**Target mean nearest-neighbour distance of AlGaIn2O6 (R3) by varying the share of In replaced by Sc**

At which share of In replaced by Sc does the mean nearest-neighbour distance of AlGaIn2O6 (R3) reach 1.9448 Å, within 0.0008 Å? Calculations with MACE-MPA-0+D3(BJ) in MACE answer this. The calculations are limited to 0, 25, 50, 75 and 100 %.

Starting at 75 %, we obtain 1.9464 Å.

The value is too high. With only one point, the direction is unclear, so we try 100 %, which gives 1.9422 Å.

The search ends without a match. The target, 1.9448 Å, lies between the results for the neighbouring settings 75 % and 100 %, yet both miss it by more than the tolerance. 75 % comes closest, at 1.9464 Å. Linear interpolation puts the target near 85 %.